## Finding the biaxial strain in the (001) plane that gives LaTi2AgO6 (P4/mmm) the wanted band gap

We look for the biaxial strain in the (001) plane at which LaTi2AgO6 (P4/mmm) has a band gap of 2.157 eV, within 0.006 eV, and run PBEsol+U calculations in SIESTA 5.4.2 to find it. The workflow accepts only 0, +1.2, +2.4 and +3.6 % as settings, so the answer has to come from this list.

At 0 %, the first calculation yields 2.202 eV. Our first run sits at an extreme setting, and its value comes out too high. Only settings on one side remain, so we try +2.4 % next, which gives 2.117 eV. From the last two runs, a linear estimate gives about +1.3 %. The nearest setting we can use is +1.2 %, and it gives 2.155 eV. That is close enough to the target of 2.157 eV, and the search ends.